Target: a density of 13.8 g/cm³, within 0.5 g/cm³, for one of 10 crystals of space group P6/mmm. Calculations are done one at a time with PBEsol in the unnamed plane-wave code. Listed below is the mean atomic mass of every candidate, known in advance.

| candidate | mean atomic mass (u) |
|---|---|
| Rb3As | 82.83 |
| Te | 127.60 |
| Na | 22.99 |
| YB2 | 36.84 |
| FeGe | 64.24 |
| Au | 196.97 |
| Al | 26.98 |
| RbAu5 | 178.39 |
| Ag | 107.87 |
| Be | 9.01 |

Guide for the choice: in earlier results for crystals of space group P6/mmm, mean atomic mass and density mostly rise together.

Beginning with Au gives 18.8 g/cm³. Since the value is too high, a crystal with a lower mean atomic mass is chosen next. This is Ag, with 107.87 u, and it gives 10.5 g/cm³. Linear estimate: target at a mean atomic mass near 143.30 u. Of the remaining candidates, Te at 127.60 u comes closest. Result: 7.7 g/cm³. The rule of thumb fails for Te: its result lies further off. The mean atomic mass is only a rough guide. To bring the value up, RbAu5 is chosen (mean atomic mass 178.39 u, higher). Result: 13.9 g/cm³. This is the crystal that was looked for, so the search stops here.